Suppose we want a crystal with a formation energy of -1.09 eV/atom, give or take 0.07 eV/atom, among 9 crystals that contain hafnium. We calculate the formation energy of the candidates one by one with r2SCAN, using the unnamed plane-wave code.

The following table gives, for each candidate, the mean nearest-neighbour distance found in earlier calculations.

| candidate | mean nearest-neighbour distance (Å) |
|---|---|
| MgHfN2 (P3m1) | 2.08 |
| MgHf2ZnO6 (R3) | 2.03 |
| Hf2InN (P6_3/mmc) | 2.45 |
| Hf2GeN4 (I-42d) | 1.92 |
| ZrHfTiN3 (P3m1) | 2.21 |
| Hf2AgSb3 (P-4m2) | 2.92 |
| Hf2AlCu (P4/mmm) | 2.84 |
| HfRuSi (P-62m) | 2.56 |
| HfGe3O8 (Immm) | 1.90 |

A useful guide here comes from earlier results for crystals that contain hafnium. In these, a larger mean nearest-neighbour distance is mostly found together with a higher formation energy, and we chose candidates accordingly. Our first choice is Hf2AlCu, with a calculated formation energy of -0.25 eV/atom. This is too high, so we next take a crystal with a smaller mean nearest-neighbour distance: HfRuSi, whose mean nearest-neighbour distance is 2.56 Å. It gives -0.99 eV/atom. The last two results define a straight line, which meets the target at a mean nearest-neighbour distance of about 2.52 Å. Of the remaining candidates, Hf2InN with 2.45 Å is nearest to this, and it gives -1.13 eV/atom. This crystal is therefore the one we set out to find, with -1.09 eV/atom as the target, and no further candidates needed checking.